The question is which of 9 films that contain aluminium reaches an electron affinity of 4.13 eV, give or take 0.01 eV. Each candidate gets its own LDA calculation in GPAW.

For each candidate, the band gap is already known from earlier calculations, as shown in the table.

```
candidate         crystal structure    film  band gap (eV)
AlAgTe2(110)                  I-42d  13.2 Å            1.4
AlInAsP(11-20)                  R3m   4.1 Å            1.8
Al2In2As3P(010)                  Cm   4.1 Å            1.7
AlIn2Sb3(11-20)                P3m1   4.5 Å            1.1
AlGaInAs3(11-20)               P3m1   8.1 Å            1.0
AlInSbAs(11-20)                P3m1   8.5 Å            1.0
GaAlAs2(11-20)                  R3m   4.0 Å            1.7
GaAlP2(100)                  Pmn2_1   3.8 Å            2.0
AlGa2In2As5(010)                 Cm   8.2 Å            1.0
```

In films that contain aluminium, the trend from earlier results is that the electron affinity is mostly smaller where the band gap is larger. We'll let that guide the choice. Our first calculation is for AlGa2In2As5(010), and it gives 4.24 eV. Since the result is above the target, we pick AlAgTe2(110) with its larger band gap of 1.4 eV. That gives 4.13 eV. This one meets the target of 4.13 eV within the tolerance, which makes it the crystal we were after.